### Tuning the ionisation energy of In4SbAs3 (P3m1) by varying the thickness of a film with (11-20) faces

A value of the thickness of a film with (11-20) faces is looked for at which the ionisation energy of In4SbAs3 (P3m1) lies within 0.020 eV of 5.066 eV. The calculations are done in VASP with PBE. Calculations can be run only at the following settings: 4.4, 6.7, 8.9 and 11.1 Å.

First, the calculation is run at 11.1 Å, giving 4.818 eV.

A value that is too low was found at the first setting, which lies at the edge of the available range. All remaining candidates are on one side of it. 6.7 Å is therefore chosen, and the result is 5.055 eV.

The target is therefore met within the tolerance, and the search ends here after two runs.